## GeO2 (rutile) and the pressure needed for a target lattice parameter c

We look for the pressure that brings the lattice parameter c of GeO2 (rutile) to 2.869 Å, within 0.001 Å, using PET-OMAD-S+D3(BJ) calculations in UPET 0.3.1. Each candidate setting must come from this list: 0, 2, 4 and 8 GPa.

A first calculation at 0 GPa yields 2.877 Å. The current value is too high. It is known that pressure usually shortens the lattice parameters, so the search shifts to 2 GPa and finds 2.873 Å.

A straight line through the last two runs reaches the target at about 4.0 GPa. The nearest available setting is 4 GPa, and it gives 2.869 Å. This result lies close enough to the target of 2.869 Å, and the search ends after three runs.

For reference, the table gathers all of these runs in the order they happened.

```
pressure (GPa)  c (Å)
0               2.877
2               2.873
4               2.869
```